Searching among crystals that contain germanium for a crystal with a prescribed transverse speed of sound

We search 12 crystals that contain germanium for a crystal with a transverse speed of sound of 0.988 km/s, accepting deviations up to 0.100 km/s. Each candidate is calculated separately with SevenNet-0 in SevenNet. The table below gives, for each candidate, the mean nearest-neighbour distance obtained in earlier calculations.

| candidate | mean nearest-neighbour distance (Å) |
|---|---|
| Ge3As4 (P6_3) | 2.4936 |
| Mn3CdGe2 (P6/mmm) | 2.5133 |
| GePbO4 (Cmmm) | 1.9726 |
| Si3GeN4O2 (P1) | 1.6909 |
| MgGeO3 (R-3) | 1.9193 |
| SiGe4SnN8 (R3m) | 1.9213 |
| Ti4NiPt3Ge4 (P-43m) | 2.5075 |
| Li8GePbO8 (Amm2) | 1.9151 |
| Zr3GeO8 (Pmmm) | 2.0458 |
| YScSiGeO7 (P1) | 1.7814 |
| W2MoSi5Ge (Cm) | 2.6176 |
| Ge9Pb (R3m) | 2.5156 |

For crystals that contain germanium, earlier results indicate that a larger mean nearest-neighbour distance mostly comes with a lower transverse speed of sound, so the next candidate is picked accordingly. For YScSiGeO7, with which the search opens, the result is 3.550 km/s. To bring the value down toward the target, a crystal with a larger mean nearest-neighbour distance is chosen next: Ge3As4, at 2.4936 Å, which gives 0.963 km/s. That agrees with the target of 0.988 km/s closely enough, so this is the crystal in question, and the search stops.